Density of states near the Fermi level of Hf2Ti2NbN5 (Imm2) as a function of share of N replaced by C

Calculations with r2SCAN in VASP 6.6.1 are used to find the share of N replaced by C at which Hf2Ti2NbN5 (Imm2) has a density of states near the Fermi level of 0.33 states/eV per atom, within 0.01 states/eV per atom. Runs are possible only at the following settings: 0, 40, 60, 80 and 100 %.

At 100 %, a value of 0.20 states/eV per atom is obtained in the first run. 80 % was chosen next and gave 0.23 states/eV per atom. It was selected because the first run, made at an extreme setting, gave a value that was too low, which leaves only the settings on one side. A linear estimate from the last two runs places the target at about 13 %. The run is made at 0 %, the nearest available setting, and gives 0.42 states/eV per atom. A straight-line estimate through the last two points gives about 38 %. The nearest available setting is 40 %, and it yields 0.33 states/eV per atom. This lies within the tolerance of the target, and the search is stopped here.